Matching a required band gap within a set of crystals that contain sulfur

Aim: among 13 crystals that contain sulfur, find one with a band gap of 0.575 eV (tolerance 0.040 eV). Each candidate is calculated in turn with PBE, using ABINIT 10.8.3. Structures were relaxed beforehand with rev-vdW-DF2.

Each candidate's mean atomic mass, known beforehand, is listed below.

```json
[
  {"candidate": "Ge8Se7S", "structure": "Cm", "mean atomic mass (u)": 72.9},
  {"candidate": "ReMoS4", "structure": "P-6m2", "mean atomic mass (u)": 68.4},
  {"candidate": "Al2CuSnS5", "structure": "P3m1", "mean atomic mass (u)": 44.1},
  {"candidate": "W2Se3S", "structure": "P3m1", "mean atomic mass (u)": 106.1},
  {"candidate": "Sn8Se5S3", "structure": "Cm", "mean atomic mass (u)": 90.0},
  {"candidate": "Pb8Se7S", "structure": "Amm2", "mean atomic mass (u)": 140.2},
  {"candidate": "ZnSnSeS", "structure": "P-6m2", "mean atomic mass (u)": 73.8},
  {"candidate": "ZnGeSeS", "structure": "P-6m2", "mean atomic mass (u)": 62.3},
  {"candidate": "W2Mo2Te7S", "structure": "Pm", "mean atomic mass (u)": 123.7},
  {"candidate": "SnS", "structure": "Pnma", "mean atomic mass (u)": 75.4},
  {"candidate": "ZnPbSeS", "structure": "P-6m2", "mean atomic mass (u)": 95.9},
  {"candidate": "TaMoS4", "structure": "P-6m2", "mean atomic mass (u)": 67.5},
  {"candidate": "ZnCdSeS", "structure": "P-6m2", "mean atomic mass (u)": 72.2}
]
```

For crystals that contain sulfur, a higher mean atomic mass has mostly gone with a larger band gap in earlier results. This guides the choice here.

Started with Ge8Se7S. Its band gap comes out at 0.721 eV.

Going to a lower mean atomic mass because the value is too high: ZnGeSeS, mean atomic mass 62.3 u, result 0.547 eV.

Match found: this is the crystal that was looked for. Search closed.